Which of the crystals that contain chlorine reaches the wanted formation energy

Task: among 11 crystals that contain chlorine, find one whose formation energy is −2.35 eV/atom, within 0.07 eV/atom. The formation energy comes from PET-OMat-S calculations in UPET, done one at a time. For each candidate, the mean nearest-neighbour distance is already known from previous calculations. The table lists these values.

| candidate | structure | mean nearest-neighbour distance (Å) |
|---|---|---|
| Na3VAs2Cl2 | Fmm2 | 2.4686 |
| CsRbCa2Cl6 | P4/mmm | 2.9439 |
| Na2Cu3AgCl6 | P31m | 2.4112 |
| CsRbIn2Cl6 | F-43m | 2.8805 |
| Ti2NCl | P-6m2 | 2.2726 |
| Cs2CrAgCl6 | P-3m1 | 2.6766 |
| LuTaP2Cl2 | R-3m | 2.5869 |
| K6MnCl8 | Fm-3m | 2.8858 |
| In2Ag2IBr2Cl | P4mm | 2.8964 |
| K3MoCl6 | Fm-3m | 2.7737 |
| Rb2Ca2BrCl5 | Cmmm | 2.9240 |

In crystals that contain chlorine, as earlier results show, the formation energy mostly falls as the mean nearest-neighbour distance rises: a larger mean nearest-neighbour distance goes with a lower formation energy. This guides the search.

The search starts with CsRbCa2Cl6, which gives −2.44 eV/atom.

The result is below the target. A crystal with a smaller mean nearest-neighbour distance is next, Rb2Ca2BrCl5 at 2.9240 Å, and it gives −2.35 eV/atom.

That settles it: this is the crystal that was looked for.